We sought the pressure at which the density of PbSe (CsCl type) reaches 9.9 g/cm³, within 0.1 g/cm³, using MS-B86bl calculations in VASP 6.6.1. Runs are available at 0, 2, 4 and 6 GPa and at no other settings.

We began at 2 GPa, which yields 9.3 g/cm³. The current value is too low. As pressure raises the density, the appropriate next setting is 4 GPa, and this yields 9.6 g/cm³. From the last two runs, a linear estimate puts the target at approximately 6.0 GPa. At 6 GPa, the closest available setting, the value is 9.9 g/cm³. This meets the target within the tolerance, and the search is therefore complete.